### Solution: choosing the share of Si replaced by Ge that gives Si (Ia-3) its wanted lattice parameter a

Using SevenNet-l3i5 in SevenNet, runs at several settings of share of Si replaced by Ge are made until the lattice parameter a of Si (Ia-3) lies within 0.020 Å of 6.845 Å. At settings other than 0, 12.5, 50, 87.5 and 100 %, no runs are possible.

Run one is made at 12.5 % and gives 6.714 Å.

Too low so far. A second run at 50 %, needed to see the direction, gives 6.845 Å.

This is within the tolerance, so the search ends here.